We look for the pressure that brings the change in volume per atom of Co6WMo (P-6m2) to -1.91 %, within 0.20 %, calculating each setting with PET-OMat-S in UPET. The settings available for the runs are 5, 10, 15 and 20 GPa, and no others.

We start at 15 GPa and get -5.13 %.

Since the value is too low and one run cannot tell the direction, we also run at 20 GPa. The result is -6.49 %.

A straight line through the last two runs reaches the target at about 3.2 GPa. The nearest available setting is 5 GPa, which gives -1.96 %.

The value lies within the tolerance of the target, so no further runs are needed.